# Setting pressure so that TiSn3Se6S2 (P3m1) has the wanted volume per atom

At which pressure does the volume per atom of TiSn3Se6S2 (P3m1) reach 22.02 Å³, within 0.10 Å³? We answer this with PET-MAD-S 1.6+D3(BJ) calculations in UPET 0.3.1. We can only run the calculations at 0, 1.5, 3 and 4.5 GPa.

First setting: 0 GPa. Result: 24.35 Å³. Because pressure lowers the volume per atom and the current value is too high, the next setting to try is 1.5 GPa. This yields 23.37 Å³.

Following a straight line through the two latest results, the target should lie near 3.6 GPa. The run at 3 GPa, the nearest setting, gives 22.65 Å³. A linear estimate based on the last two runs gives 4.3 GPa. Next is 4.5 GPa, the closest available setting, with a result of 22.06 Å³. This meets the target of 22.02 Å³ within the tolerance. The search is complete.